# Finding the pressure that gives BeSe (zinc blende) a wanted density

For BeSe (zinc blende), the density is to be brought to 4.44 g/cm³, within 0.03 g/cm³, by choosing the pressure. Calculations with PBEsol in GPAW at different settings settle the question. Calculations are available only at 0, 3, 6 and 12 GPa, so the answer has to be chosen from among these settings.

Starting at 0 GPa, the result is 4.30 g/cm³. The result up to now is too low. It is known that pressure raises the density, so the setting should be changed in that sense, and we therefore try 6 GPa, obtaining 4.60 g/cm³.

A straight line through the last two runs reaches the target at about 2.8 GPa. The nearest available setting is 3 GPa, which gives 4.46 g/cm³. That is close enough to the target, and the search is complete after three runs.